Target: a volume per atom of 27.18 Å³ for AlGa2InSb4 (Pm), within 0.30 Å³. The share of Sb replaced by As is varied in r2SCAN runs with the unnamed code. Calculations can be done at 0, 25, 50, 75 and 100 % and at no other settings.

At 75 %, the first run gives 25.62 Å³.

That is too low, and one run does not show which way to go, so a second run follows at 50 %: 27.18 Å³.

With this result inside the tolerance, the search is complete.